# Finding the biaxial strain in the (100) plane at which Zr5CN4 (C2/m) reaches the wanted volume per atom

For Zr5CN4 (C2/m), the aim is to find the biaxial strain in the (100) plane at which the volume per atom becomes 12.556 Å³, within 0.020 Å³. This was done with r2SCAN, using VASP. Keep in mind that we can run it at -0.8, 0, +0.8 and +1.6 %, and at no other setting.

The first run was at 0 %, with a result of 12.281 Å³. Up to now the value is too low. It is known that stretching a crystal usually gives it more volume. Following that, the search moves on to +0.8 %, where the result is 12.415 Å³. A linear estimate from the last two runs gives about +1.64 %. The next run was therefore at +1.6 %, the nearest available setting, with a result of 12.552 Å³. This result is close enough to 12.556 Å³, so no further runs are needed. The search took three runs in total.

Here are all the runs described above, in the order I made them.

| strain (%) | volume per atom (Å³) |
|---|---|
| 0 | 12.281 |
| 0.8 | 12.415 |
| 1.6 | 12.552 |